### The elastic constant C11 of crystals of the Cu3Au type: a search for a given value

Calculations with r2SCAN in VASP are performed on one candidate at a time to find which of 13 crystals of the Cu3Au type has an elastic constant C11 of 79.90 GPa, within 10.00 GPa. The following table lists the candidates together with their volume per atom, taken from earlier calculations.

```json
[
  {"candidate": "ThPb3", "volume per atom (Å³)": 29.354},
  {"candidate": "TiPd3", "volume per atom (Å³)": 14.792},
  {"candidate": "MnAg3", "volume per atom (Å³)": 17.120},
  {"candidate": "YNi3", "volume per atom (Å³)": 14.022},
  {"candidate": "ScAl3", "volume per atom (Å³)": 17.050},
  {"candidate": "Cs3Sr", "volume per atom (Å³)": 98.001},
  {"candidate": "MnPt3", "volume per atom (Å³)": 14.958},
  {"candidate": "MgGa3", "volume per atom (Å³)": 17.824},
  {"candidate": "Mn3Si", "volume per atom (Å³)": 12.578},
  {"candidate": "ZrPt3", "volume per atom (Å³)": 16.296},
  {"candidate": "La3Mg", "volume per atom (Å³)": 33.883},
  {"candidate": "Ni3Pt", "volume per atom (Å³)": 11.899},
  {"candidate": "Pt3Ru", "volume per atom (Å³)": 14.874}
]
```

For crystals of the Cu3Au type, it is known from earlier results that the elastic constant C11 is mostly lower where the volume per atom is larger. This relation served as a guide in the search.

A value of 52.24 GPa is found for the first candidate, La3Mg.

To raise the result, a crystal with a smaller volume per atom is selected: ThPb3 (29.354 Å³). Its calculation yields 78.06 GPa.

The candidate meeting the target is ThPb3, with 78.06 GPa.